# Finding the pressure that gives Au2IO3 (R-3m) a target mean nearest-neighbour distance

We want the mean nearest-neighbour distance of Au2IO3 (R-3m) to come to 2.17 Å, give or take 0.01 Å, and we look for the pressure that does this. Each run is a PET-OMAD-S calculation in UPET 0.3.1. Our choice is restricted to 0, 4, 8 and 12 GPa, because these are the only settings at which a run can be done.

We begin with 0 GPa, which gives 2.20 Å. So far the result is too high. We know that pressure usually brings the atoms closer together, and this tells us which side to move to. The next setting is 4 GPa, and it gives 2.17 Å. Since this lies within the tolerance, we stop here.